**Finding the share of In replaced by Ga that gives In2HgSe4 (I-4) the band gap we want**

Which share of In replaced by Ga gives In2HgSe4 (I-4) a band gap of 1.716 eV, to within 0.020 eV? We find out by calculating with mBJ in VASP 6.6.1. The structures we start from come out of an earlier relaxation with r2SCAN, not with the method used here. The settings we can actually compute are 0, 25, 50, 75 and 100 %, and that is the full list.

We start at 100 % and get 1.893 eV.

Starting at an end of the range, we get a value that is too high. That leaves one direction to search in. 50 % comes next and gives 1.715 eV.

That falls inside the tolerance around the target, and we are done after two runs.